Goal: the pressure where Mg4ZnSnO6 (P2/m)'s band gap comes to 0.905 eV, within 0.010 eV. Calculations are done with PBEsol+D3(BJ) in SIESTA 5.4.2. Relaxation of the structures was done earlier, with PBEsol. The choice of setting is limited to 0, 2, 4 and 6 GPa.

We begin at 0 GPa and get 0.999 eV. The first value was too high, and it came from an end setting. Only one direction is open. The next run uses 4 GPa and gives 0.881 eV. The target lies between the results at 0 GPa and 4 GPa. So the next run is at 2 GPa, between them. It gives 0.938 eV. The search ends without a match. 0.905 eV falls between the results of the neighbouring settings 2 GPa and 4 GPa, but neither is within the tolerance. The closest is 4 GPa, at 0.881 eV. Interpolating in a straight line gives about 3.2 GPa.